For AlIn3O6 (R3), we look for the biaxial strain in the (0001) plane that gives a band gap of 3.655 eV, to within 0.020 eV. Each run is an HSE06@PBE calculation in GPAW. The crystal structures used here had been relaxed beforehand with LDA. Only the settings -1.6, -0.8, 0, +0.8 and +1.6 % are open to calculation, and no values in between can be tried.

The first run, at +1.6 %, gives 3.332 eV. Starting at an end of the range gave a value that was too low. That leaves a single direction to search in, and the next choice is +0.8 %. It yields 3.439 eV.

A linear estimate from the last two runs puts the target near −0.81 %. The nearest setting we can use is −0.8 %, and it gives 3.603 eV. A straight line through the last two runs reaches the target at about −1.31 %. The nearest setting available is −1.6 %, which gives 3.662 eV. This meets the tolerance, and no further runs are needed.

Here are all the runs from this section, arranged in the order in which they were performed.

```
strain (%)  band gap (eV)
1.6                 3.332
0.8                 3.439
−0.8                3.603
−1.6                3.662
```